The goal is to find, among 11 films with (010) faces, a crystal whose ionisation energy is 5.4 eV to within 0.1 eV. The ionisation energy was computed with PBE in VASP 6.6.1, candidate by candidate. From earlier calculations we already know the mean nearest-neighbour distance of every candidate:

```
candidate	crystal structure	film	mean nearest-neighbour distance (Å)
Na2MnCl4(010)	Pbam	12.0 Å	2.584
AlGaIn2As4(010)	Cm	10.5 Å	2.525
Pb5Se4S(010)	Immm	12.4 Å	2.869
GaInSbAs(010)	Pmm2	11.0 Å	2.641
GaAlP2(010)	Pmc2_1	20.2 Å	2.358
MgZn2O3(010)	Imm2	4.9 Å	1.904
SiGeO4(010)	P2_12_12	7.0 Å	1.721
AlGa5P6(010)	Cm	17.5 Å	2.369
Zn2SnO4(010)	Pbam	14.6 Å	1.967
Ga3AlN4(010)	Cm	8.0 Å	1.889
CsRbAu2Se2(010)	Amm2	7.2 Å	2.807
```

Looking at earlier results for films with (010) faces, those with a larger mean nearest-neighbour distance tend to have a lower ionisation energy. I used that to pick candidates.

I started with AlGaIn2As4(010), which gives 5.0 eV.

Too low. Moving to a smaller mean nearest-neighbour distance, the next candidate is GaAlP2(010) (2.358 Å), which gives 5.4 eV.

This crystal fits 5.4 eV, which means the search is over after two runs.